## Setting the uniaxial stress of MgZn5O6 (P-4m2) by varying the strain along [100] under uniaxial stress

The aim here is to find the strain along [100] under uniaxial stress at which the uniaxial stress of MgZn5O6 (P-4m2) comes to −1.794 GPa, within 0.200 GPa. Each step is a PBE calculation run in VASP 6.6.1. Since calculations could be done at -1.5, -0.75, +0.75 and +1.5 % only, the question must be answered among these values.

Starting at +1.5 %, we find 1.689 GPa. Because more stretching needs more tensile stress and the current value is too high, the search moves to −0.75 %. The result there is −0.872 GPa. From a straight line through the two latest points, the target should lie at roughly −1.56 %. A run at −1.5 %, the nearest setting to this, yields −1.766 GPa. The result is therefore acceptable and no further runs are needed.